We want the strain along [111] under uniaxial stress at which CdTe (zinc blende) has a volume per atom of 34.882 Å³, within 0.010 Å³. To find it, runs are made with PBE+D3(BJ) in CP2K 2026.2. Only the settings -1, -0.5, 0, +0.5 and +1 % are available for calculation.

Starting at +0.5 %, we obtain 35.056 Å³. The current value is too high. It is known that stretching a crystal usually gives it more volume, so the appropriate next step is −0.5 %, for which the value is 34.922 Å³.

Drawing a straight line through the last two results, we expect the target at about −0.80 %. The nearest setting we can use is −1 %. It gives 34.855 Å³. No available setting meets the tolerance. The neighbouring settings −1 % and −0.5 % give results on either side of 34.882 Å³, and the closest is −1 %, at 34.855 Å³. Interpolating linearly between them, the target would be reached at roughly −0.80 %.